The aim is the biaxial strain in the (100) plane that brings the mean nearest-neighbour distance of WMoO6 (I4/mmm) to 1.912 Å, within 0.002 Å. Calculations with SevenNet-l3i5 in SevenNet answer this. The accessible settings are limited to -1.5, -0.75, 0, +0.75 and +1.5 %.

A first run at -0.75 % gives 1.917 Å. As stretching a crystal usually moves its atoms apart and the result so far is too high, the search moves to -1.5 %, giving 1.909 Å. The target of 1.912 Å falls between the results for -1.5 % and -0.75 %, two adjacent settings, and no available setting reaches it within tolerance. The closest run is -1.5 %, giving 1.909 Å. Straight-line interpolation puts the target at roughly -1.22 %.